Locating a wanted ionisation energy among films with (001) faces

Calculations with r2SCAN in GPAW search 12 films with (001) faces for an ionisation energy of 7.5 eV, within 0.2 eV, one candidate at a time.

Earlier calculations supply the band gap for all candidates, and the table below lists them.

```
candidate    crystal structure              film  band gap (eV)
NaBF4(001)                Cmcm             3.5 Å          8.554
SrWO4(001)              I4_1/a            11.8 Å          4.764
NaReO4(001)             I4_1/a             8.7 Å          3.879
SiGe2(001)                C2/c  12.9 Å, H-capped          1.117
BaMoS4(001)             I4_1/a            16.2 Å          1.362
InI(001)                  Cmcm             7.0 Å          2.191
GeO2(001)             P4_12_12             7.2 Å          2.816
GeSnO4(001)             I4_1/a             8.0 Å          1.882
AgReO4(001)             I4_1/a             5.7 Å          2.252
PbSe(001)            rock salt            12.5 Å          1.342
TiO2(001)                 Pbcn             7.3 Å          2.518
LuVO4(001)              I4_1/a             8.2 Å          2.922
```

Earlier results for films with (001) faces show that those with a larger band gap mostly have a higher ionisation energy, and this guides the choice of the next candidate. We begin with NaBF4(001) and obtain 9.6 eV. That is too high, so the next candidate has a smaller band gap: SrWO4(001), at 4.764 eV. It gives 7.5 eV. With this result, the search has found the crystal it looks for.